**Crystals that contain nitrogen with a chosen density**

Which of these 12 crystals that contain nitrogen has a density of 5.2 g/cm³, within 0.3 g/cm³? Each candidate is calculated in turn, with MACE-MPA-0 in MACE.

The mean atomic mass is known for all of them. It is listed below.

| candidate | structure | mean atomic mass (u) |
|---|---|---|
| ZrZn4As2N2 | P4/mmm | 59.0 |
| ScAlGa2N4 | P3m1 | 33.4 |
| Sr6TeCN2 | P4/mmm | 69.3 |
| ZrHf2Nb3N6 | P3m1 | 67.6 |
| AlGa4N5 | R3m | 37.6 |
| WMo3N2 | Imm2 | 83.3 |
| ScGaN2 | P-4m2 | 35.7 |
| Ta2Nb2CN2 | I-4m2 | 84.0 |
| Sc5BN6 | R32 | 26.6 |
| Hf2Si2GeSnN8 | Pm | 51.2 |
| Ga3BP3N | Cm | 40.9 |
| Hf4CS2N | P312 | 100.5 |

Among crystals that contain nitrogen, earlier results link the two properties. When the mean atomic mass is higher, the density is mostly higher. The choice follows this.

Start with ScAlGa2N4. Result: 4.6 g/cm³. The result is below the target. So the next pick is AlGa4N5, with a higher mean atomic mass of 37.6 u. It gives 5.4 g/cm³. The result is within the tolerance. The search ends with this crystal.